**Which of the crystals that contain mercury reaches the wanted mean nearest-neighbour distance**

Among 9 crystals that contain mercury, the one with a mean nearest-neighbour distance of 2.686 Å, within 0.010 Å, was sought by calculating one candidate after another with PBEsol in Quantum ESPRESSO 7.5. For every candidate, the table below gives the mean atomic mass, which was known beforehand.

<table>
<tr><th>candidate</th><th>mean atomic mass (u)</th></tr>
<tr><td>Hg5Te4Se (Cm)</td><td>159.2</td></tr>
<tr><td>HgPb3Te3Se (R3m)</td><td>160.5</td></tr>
<tr><td>AgHg2N (P4/mmm)</td><td>130.8</td></tr>
<tr><td>ZnCdHgSe3 (P3m1)</td><td>102.5</td></tr>
<tr><td>HgO (CsCl type)</td><td>108.3</td></tr>
<tr><td>ZnHg3Se2S2 (P3m1)</td><td>111.2</td></tr>
<tr><td>Cd2HgTeS2 (P3m1)</td><td>102.9</td></tr>
<tr><td>HgPb5Se2S4 (P-6m2)</td><td>126.9</td></tr>
<tr><td>CdHg4S5 (I-4m2)</td><td>107.5</td></tr>
</table>

Since earlier results for crystals that contain mercury mostly pair a higher mean atomic mass with a larger mean nearest-neighbour distance, candidates were chosen with this in mind. The first calculation, for HgPb3Te3Se, gives a mean nearest-neighbour distance of 2.925 Å. To bring the value down, the search moves to a lower mean atomic mass and takes AgHg2N (130.8 u), which gives 2.255 Å. Being too low, the result leads to Hg5Te4Se, a candidate with a higher mean atomic mass of 159.2 u. Its calculation gives 2.758 Å. After three runs, the search closes without finding the crystal. The rule that guided it, applied to the values obtained, calls for a mean atomic mass from 130.8 u to 159.2 u, but no remaining candidate has a mean atomic mass in that range. The closest value came from Hg5Te4Se, which gave 2.758 Å.